Which pressure gives ZrTaSiGe (Pmmm) the wanted density

Calculations with PET-MAD-S 1.6 in UPET 0.3.1 serve to determine the pressure at which ZrTaSiGe (Pmmm) reaches a density of 9.393 g/cm³, within 0.040 g/cm³. Calculations can be carried out only at the following settings: 0, 4, 8 and 12 GPa.

At 0 GPa, the first run gives 8.892 g/cm³. At this stage the value is too low. Given that pressure raises the density, 8 GPa is the setting to try next, and it gives 9.401 g/cm³.

This meets the target of 9.393 g/cm³ within the tolerance, and no further runs are needed after two runs. An interpolation between the runs places exactly 9.393 g/cm³ at about 7.87 GPa.